### Finding the biaxial strain in the (0001) plane that gives Al2CS (R3m) the wanted density

So here's the problem: for Al2CS (R3m), what biaxial strain in the (0001) plane gives a density of 2.687 g/cm³, to within 0.008 g/cm³? We'll work it out with PBEsol calculations in CP2K 2026.2. We can only run the calculation at a fixed set of settings, namely -3.6, -2.4, -1.2 and 0 %.

So first we try 0 %. That gives 2.634 g/cm³. The current value is too low. It is known that stretching a crystal usually lowers its density. Following that, the next setting is -2.4 %, with a result of 2.739 g/cm³. If we draw a straight line through the last two runs, it reaches the target at about -1.2 %. The nearest setting we can use is -1.2 %, and that gives 2.685 g/cm³. This result is within the tolerance, which ends the search.

To keep track, the table below lists every run so far in the order it was carried out.

```
strain (%)  density (g/cm³)
0                     2.634
-2.4                  2.739
-1.2                  2.685
```